Which of the crystals of three elements has the required maximum zone-centre phonon frequency without LO shift

Among 11 crystals of three elements, we seek one whose maximum zone-centre phonon frequency without LO shift is 318.84 cm⁻¹, to within 20.00 cm⁻¹. Each candidate is calculated in turn with SevenNet-0, using SevenNet.

Earlier work has established the volume per atom of all candidates. The values are as follows.

```
candidate  structure  volume per atom (Å³)
AlInS3           R3c                 19.83
Sc2GeTe4       I-4m2                 29.63
Ge6SeS5         P2/m                 21.04
Al6CoNi2      I4/mmm                 14.92
Mn2TeS          C2/m                 20.52
InAuO3          C2/c                 14.22
Ga2Cd3O6         R3m                 13.83
HfWN2          P-3m1                 10.66
Mg5Cd2O7      I4/mmm                 11.07
ZrTaCl6        Fm-3m                 30.27
GaSbN2          P3m1                 17.10
```

For crystals of three elements, earlier results indicate that the maximum zone-centre phonon frequency without LO shift is mostly lower where the volume per atom is larger. The choice of candidate is guided accordingly.

The first calculation, for Sc2GeTe4, yields a maximum zone-centre phonon frequency without LO shift of 174.75 cm⁻¹. Too low a value calls for a smaller volume per atom. The next candidate is Ge6SeS5, at 21.04 Å³, and it yields 211.72 cm⁻¹. As the result is too low, we proceed to GaSbN2, whose volume per atom of 17.10 Å³ is smaller. The calculation gives 589.76 cm⁻¹. A linear estimate from the last two results places the target near a volume per atom of 19.92 Å³. The closest remaining candidate is AlInS3, with 19.83 Å³. It yields 334.24 cm⁻¹. The result matches the target of 318.84 cm⁻¹ within the tolerance, so this is the crystal we were looking for.